The goal is to find, among 12 crystals that contain zinc, a crystal with a density of 5.78 g/cm³. A deviation of 0.40 g/cm³ is accepted. The density of each candidate is computed separately with PBE+D3(BJ) in VASP.

For every candidate, the mean atomic mass is known in advance. It is listed below.

| candidate | mean atomic mass (u) |
|---|---|
| ZnO (wurtzite) | 40.7 |
| ZnPt (P4/mmm) | 130.2 |
| ZnS (wurtzite) | 48.7 |
| ZnNi (CsCl type) | 62.0 |
| ZnCu (CsCl type) | 64.5 |
| ZnGe2P6 (R-3m) | 44.1 |
| ZnIn2Te4 (I-4) | 115.1 |
| TiZnO3 (R-3) | 32.2 |
| ZnGeP2 (I-42d) | 50.0 |
| ZnW2Br4 (P-3m1) | 107.5 |
| ZnAu (CsCl type) | 131.2 |
| ZnRe (WC type) | 125.8 |

The choice of candidates follows a trend seen in earlier results for crystals that contain zinc. In these, a higher mean atomic mass usually comes with a higher density.

1. We start with ZnCu. The calculation gives 8.63 g/cm³.
2. This is too high. A crystal with a lower mean atomic mass is next: ZnO, with 40.7 u. It gives 5.58 g/cm³.

The tolerance is met by this crystal. The search took two runs in total.